## Screening films with (100) faces for a target electron affinity

Candidates from 8 films with (100) faces are calculated one by one with revTPSS in VASP until one has an electron affinity of 4.2 eV within 0.1 eV. The calculations use structures previously relaxed with PBE.

From earlier calculations, the candidates have the following band gaps.

```
candidate        crystal structure    film  band gap (eV)
HfGeO4(100)                   Cmmm   9.8 Å          0.681
Al3As2N(100)                 I-4m2   7.5 Å          0.576
BaSrZrHfO6(100)                I-4  11.7 Å          3.739
Al5AsP4(100)                   I-4  17.6 Å          0.609
GeSnO4(100)                   Cmmm  13.1 Å          0.791
Cd3TeSeS(100)                 Imm2   8.9 Å          1.315
Al2SbAs(100)                 P-4m2  10.6 Å          0.469
GaInP2(100)                 Pmn2_1   8.1 Å          1.805
```

Previous results for films with (100) faces link a larger band gap mostly to a smaller electron affinity, and the choice is based on this. For the first candidate, GeSnO4(100), the electron affinity is 7.2 eV. The value exceeds the target, so GaInP2(100), with a larger band gap of 1.805 eV, comes next and gives 3.7 eV. A linear estimate from the last two results places the target at a band gap of about 1.660 eV. The closest remaining candidate is Cd3TeSeS(100), at 1.315 eV, which gives 4.2 eV. The search therefore ends here, with this crystal as the one sought.